### Finding the share of Ti replaced by Hf that gives Ti3VO8 (C222) a target maximum atomic spin moment

We determine the share of Ti replaced by Hf at which Ti3VO8 (C222) has a maximum atomic spin moment of 0.76 μB. The tolerance is 0.01 μB. Calculations use LDA as implemented in SIESTA. Calculations are available only at 0, 33.3, 66.7 and 100 %.

The first run, at 100 %, gives 0.92 μB.

At the edge of the available range, the first setting gives a value above the target. The search is thus restricted to one side. Setting 66.7 % is tried next and yields 0.84 μB.

Fitting a straight line to the last two points gives roughly 33 %. The nearest setting we can use is 33.3 %. It returns 0.79 μB.

The last two runs define a straight line. This line meets the target at about 13 %. We use 0 %, the nearest available setting, and obtain 0.72 μB.

No available setting meets the target. The neighbouring settings 0 % and 33.3 % bracket 0.76 μB, but both miss the tolerance. 33.3 % comes closest and gives 0.79 μB. A straight line between the two results crosses the target near 19 %.